**A target transverse speed of sound among crystals that contain indium**

This search covers 14 crystals that contain indium. The goal is a transverse speed of sound of 4.6 km/s, within 0.1 km/s. Each candidate is calculated in turn with MACE-MPA-0+D3(BJ) in MACE. The following values of the volume per atom were calculated earlier. There is one per candidate.

```
candidate       structure  volume per atom (Å³)
Al2GaInP4           P-4m2                  21.5
Ga3In3AsP5             Cm                  23.5
In5AsP4             I-4m2                  26.5
LaIn2SbO6           P-3m1                  15.2
Sc2AlInO6              R3                  11.1
GaIn5N6              P3m1                  15.1
LiInS2               R-3m                  18.1
YScIn2N4             C2/m                  12.7
Al5Ga3In2N10           Pm                   9.5
Al3In3Sb2As2P2         Cm                  26.1
Al5InP6              P3m1                  21.1
In2SbP              P-4m2                  30.1
Y2Sc4InN7            I4mm                  12.5
GaIn3Sb4            P-43m                  33.1
```

The choice of candidate relies on earlier results for crystals that contain indium. In those results, the transverse speed of sound is mostly lower where the volume per atom is larger.

For LiInS2, the first candidate, the transverse speed of sound is 3.1 km/s.

This is too low. So a crystal with a smaller volume per atom is next: Al5Ga3In2N10, with 9.5 Å³. It gives 4.6 km/s.

This crystal is the one that was searched for.